## TiRh (P4/mmm): reaching a set density by adjusting biaxial strain in the (001) plane

The question for TiRh (P4/mmm) is at which biaxial strain in the (001) plane its density reaches 8.277 g/cm³, within 0.004 g/cm³. I am answering it with PBE calculations in Quantum ESPRESSO 7.5. My runs are restricted to 0, +1.2, +2.4 and +3.6 %.

My first calculation was at 0 %. The result is 8.347 g/cm³.

The value so far was too high. Since stretching a crystal usually lowers its density, I moved to +1.2 %, on the side this points to, and obtained 8.293 g/cm³.

The result is still short of the target, so I went further, to +2.4 %. The result there is 8.276 g/cm³.

That is close enough to the target of 8.277 g/cm³, and the search ends here.